The task is to find which of 11 crystals that contain lead has a minimum direct gap of 3.39 eV, within 0.10 eV. The minimum direct gap is calculated for one candidate at a time with HSEsol in VASP 6.6.1. All calculations used geometries relaxed beforehand with PBEsol.

The mean atomic mass of each candidate is already known and is listed below.

| candidate | mean atomic mass (u) |
|---|---|
| PbSeO3 (P2_1/m) | 67 |
| ZrCu2PbSe4 (Pm) | 93 |
| Pb2TeSe (P-4m2) | 155 |
| PbTiO3 (Amm2) | 61 |
| Sc2SnPbO6 (R-3) | 51 |
| Ti2SnPb3O9 (P4mm) | 65 |
| Cs4SnPbCl12 (P4/mmm) | 71 |
| Pb2TeS (R3m) | 144 |
| ScPb2BiO6 (Fm-3m) | 76 |
| Sr2TiPbO6 (P4/mmm) | 53 |
| CsNaPb2Br6 (P4/mmm) | 105 |

The selection uses a trend from earlier results for crystals that contain lead: where the mean atomic mass is higher, the minimum direct gap is mostly smaller.

First run: Pb2TeS, with a minimum direct gap of 1.64 eV. Below target. Next is ZrCu2PbSe4, with a lower mean atomic mass (93 u). Result: 0.70 eV. The result for ZrCu2PbSe4 does not follow the trend in mean atomic mass. The search is continued with this in mind. Since the value is below the target, Sc2SnPbO6 is chosen next for its lower mean atomic mass of 51 u. It yields 4.54 eV. The linear estimate is a mean atomic mass of about 64 u. Among the candidates not yet calculated, Ti2SnPb3O9 is closest with 65 u. It gives 3.35 eV. With this result the target of 3.39 eV is met. This is the crystal sought.